Among 15 crystals that contain aluminium, the aim is to find one whose formation energy equals -1.3608 eV/atom to within 0.0500 eV/atom. Candidates are calculated one after another with PET-MAD-S 1.6 in UPET 0.3.1.

For each candidate, the mean nearest-neighbour distance is known from earlier calculations and is given below.

| candidate | mean nearest-neighbour distance (Å) |
|---|---|
| Al10Sb5As4P (P1) | 2.50 |
| Nb6AlBi (Pm-3) | 2.64 |
| Al2Ga3As3N2 (Imm2) | 2.10 |
| Al2In2As3P (Pm) | 2.47 |
| Al3BN4 (Pm) | 1.73 |
| LiZnAl (P4mm) | 2.73 |
| Sc4AlN5 (C2/m) | 2.16 |
| Ti2AlPt (P3m1) | 2.69 |
| Al5As2P3 (I-4m2) | 2.40 |
| AlGa3In2As6 (C2) | 2.49 |
| TiAl2Cu (P4/mmm) | 2.62 |
| Al3InCd2Se8 (C2) | 2.45 |
| Al3Pd4Ge (R3) | 2.57 |
| Al6Sb2As3P (P31m) | 2.47 |
| AlIn5As6 (P-4m2) | 2.60 |

The choice of candidates is guided by earlier results for crystals that contain aluminium, in which a larger mean nearest-neighbour distance mostly coincides with a higher formation energy.

For Al5As2P3, the first candidate, the calculation gives -0.6822 eV/atom. Because the result is too high, Al2Ga3As3N2 is calculated next. Its mean nearest-neighbour distance of 2.10 Å is smaller, and it yields -0.4417 eV/atom. The result for Al2Ga3As3N2 moved away from the target, against the rule of thumb, so the mean nearest-neighbour distance does not account for everything. The search continues. Because the result is too high, Al3BN4 is calculated next. Its mean nearest-neighbour distance of 1.73 Å is smaller, and it yields -1.3570 eV/atom. With this result the search for a crystal matching -1.3608 eV/atom is complete.